Here the volume per atom of ZnTe (zinc blende) should come out at 26.53 Å³, within 0.09 Å³. The unknown is the pressure. We search for it with PBEsol runs in Quantum ESPRESSO. We can only run the calculations at 0, 1, 2, 3 and 4 GPa.

We start at 0 GPa. The result is 27.88 Å³.

So far the value is too high. Since pressure lowers the volume per atom, the search moves to 1 GPa. The result is 27.40 Å³.

A straight line through the last two runs reaches the target at about 2.8 GPa. The nearest setting available is 3 GPa. It gives 26.54 Å³.

The target is met, so the search finishes.

Here are all the runs from this section, listed in the order they were made.

```
pressure (GPa)  volume per atom (Å³)
0                              27.88
1                              27.40
3                              26.54
```